The task is to find, among 10 tantalum vacancies, one with a defect formation energy of 16.73 eV within 0.60 eV. Candidates are calculated one by one with PBE in the unnamed plane-wave code.

The following table lists the outward shift of the neighbours for every candidate, taken from earlier calculations.

```
candidate  crystal structure                                              defect  mean outward shift of neighbours (Å)
TaNb2VC3                 R3m                        Ta vacancy, cell of 27 atoms                                   0.0
Ta2CN                   P3m1  Ta vacancy (next to 3 C and 1 N), cell of 35 atoms                                   0.1
TaWO4                P-42_1m                        Ta vacancy, cell of 23 atoms                                   0.1
ScTaO4                  C2/c                        Ta vacancy, cell of 23 atoms                                   0.3
TaNb3P4                   Pm                        Ta vacancy, cell of 31 atoms                                  −0.2
HfTaC2                  R-3m                        Ta vacancy, cell of 27 atoms                                   0.1
Ba2TaAlO6             P4/mmm                        Ta vacancy, cell of 39 atoms                                   0.2
TaWSe4                     –                 Ta vacancy, sheet, cell of 35 atoms                                   0.1
TaNbAl2O8               Pnc2                        Ta vacancy, cell of 47 atoms                                   0.2
TiTaSi4                 F222                        Ta vacancy, cell of 35 atoms                                  −0.1
```

Earlier results for tantalum vacancies show that those with a larger outward shift of the neighbours mostly have a higher defect formation energy. This guides the choice among the candidates. The first candidate is the Ta vacancy in Ta2CN, with a defect formation energy of 3.29 eV. Too low, so the search moves to a larger outward shift of the neighbours. The choice is the Ta vacancy in ScTaO4, with 0.3 Å, which gives 16.47 eV. This is the crystal that was looked for, and the search stops here.